## Searching crystals of space group Pmmm that contain silicon for a crystal with a target maximum zone-centre phonon frequency without LO shift

Among 10 crystals of space group Pmmm that contain silicon, I searched for one whose maximum zone-centre phonon frequency without LO shift is 395 cm⁻¹ to within 2 cm⁻¹. Each candidate was calculated separately with PET-OMAD-S in UPET. I start from the mean nearest-neighbour distance of the candidates, which earlier calculations have already determined. The values are listed below.

```
candidate    mean nearest-neighbour distance (Å)
ZrTi2VSi4                                   2.58
Zr2TiTaSi4                                  2.62
Ti3TaSi2Ge2                                 2.59
Ti2TaNbSi4                                  2.56
Hf2SiGeTe8                                  2.77
TiTaSiGe                                    2.57
Ti3VSi4                                     2.56
HfTi2NbSi4                                  2.60
Ti2SiGe                                     2.62
ZrHf2MoSi4                                  2.63
```

Earlier results for crystals of space group Pmmm that contain silicon show that those with a larger mean nearest-neighbour distance mostly have a lower maximum zone-centre phonon frequency without LO shift. I use this to guide the choice. My first calculation was for Hf2SiGeTe8. It gave 221 cm⁻¹. To bring the value up, I picked TiTaSiGe, with a smaller mean nearest-neighbour distance (2.57 Å), and got 372 cm⁻¹. Since the value falls short of the target, I took Ti2TaNbSi4, whose mean nearest-neighbour distance is smaller at 2.56 Å. The result was 395 cm⁻¹. This crystal is the one I was looking for.